Si2GeSnO8 (Cmm2): matching a target density through the strain along [100] under uniaxial stress

In this example we wanted to know at which strain along [100] under uniaxial stress the density of Si2GeSnO8 (Cmm2) reached 5.379 g/cm³, within 0.005 g/cm³. We answered this with rigid-ion Morse calculations in LAMMPS. We restricted ourselves to 0, +1.2, +2.4 and +3.6 %, because no calculations could be carried out at any other setting.

We began with a run at +1.2 %, which gave 5.452 g/cm³. We were too high at this stage. Since stretching a crystal usually lowers its density, we moved to +2.4 %, on the side that should correct this. That run gave 5.417 g/cm³.

A linear estimate from the last two runs put the target near +3.7 %. We used +3.6 %, the closest setting we could take, and obtained 5.380 g/cm³. Since this was close enough to the target of 5.379 g/cm³, no further runs were needed.